We want to find the biaxial strain in the (001) plane at which the volume per atom of CrCuP2S6 (C2) reaches 18.54 Å³, within 0.04 Å³. To answer this, we run rev-vdW-DF2 calculations in VASP. We are restricted here to a fixed set of settings, namely -3, -2, -1 and 0 %.

We start with -2 % and obtain 18.26 Å³.

We know that stretching a crystal usually gives it more volume. With the current value too low, this points to -1 % as the next setting, and the run there gives 18.55 Å³.

The result is within the tolerance of the target value, so no further runs are needed. In total the search took two runs.

An interpolation between the runs places 18.54 Å³ exactly at about -1.03 %.